Calculations with PET-MAD-S 1.6 in UPET were used to find the pressure at which BaZrSeO2 (P4/mmm) has a volume per atom of 18.715 Å³, within 0.080 Å³. Calculations are available only at 0, 2.5, 5 and 10 GPa.

The first run, at 0 GPa, gave 19.552 Å³.

So far the result is too high. It is known that pressure lowers the volume per atom. The search therefore moves to 5 GPa. There the value is 18.689 Å³. This lies within the tolerance of the target value. No further runs are needed.